## Finding a crystal with a chosen minimum direct gap among crystals that contain germanium

Among 12 crystals that contain germanium, we want the one that reaches a minimum direct gap of 2.068 eV, within 0.100 eV. We compute the minimum direct gap with LDA in GPAW, one crystal after another. We don't relax the structures in these runs. That step uses PBEsol, a different method, and happens first. The table gives the mean atomic mass of each candidate, which we know from the start:

| candidate | mean atomic mass (u) |
|---|---|
| Ge3SnC4 (P3m1) | 48.1 |
| Ge2SnTe3 (P-3m1) | 107.8 |
| Rb2Ge2Br3Cl3 (P-4m2) | 66.2 |
| MgGeN2 (R-3m) | 31.2 |
| In4GeO8 (C2/m) | 50.8 |
| Ti4GeSnO12 (C2) | 31.9 |
| ZnGeN2 (Pna2_1) | 41.5 |
| MgGeN2 (Pna2_1) | 31.2 |
| ZnGeO2 (Cmc2_1) | 42.5 |
| GeSn3O8 (P2) | 46.4 |
| SiGe3O8 (Immm) | 31.2 |
| GeSnO4 (P-42_1m) | 42.6 |

Among crystals that contain germanium, a higher mean atomic mass mostly goes with a smaller minimum direct gap, judging by earlier results. That guides our choice here. We start with GeSnO4, and its minimum direct gap comes out at 0.923 eV. That lands too low. We choose MgGeN2 (Pna2_1), which has a lower mean atomic mass of 31.2 u, and get 2.850 eV. We take a linear estimate through the last two results: a mean atomic mass of about 35.8 u. The best match left is Ti4GeSnO12, at 31.9 u, which gives 3.508 eV. That goes against the rule of thumb: Ti4GeSnO12 takes us away from the target. Clearly mean atomic mass isn't the whole story, so we continue. Since we're above the target, we try ZnGeO2, with its higher mean atomic mass of 42.5 u. It gives 2.051 eV. This crystal meets 2.068 eV, and we need to look no further.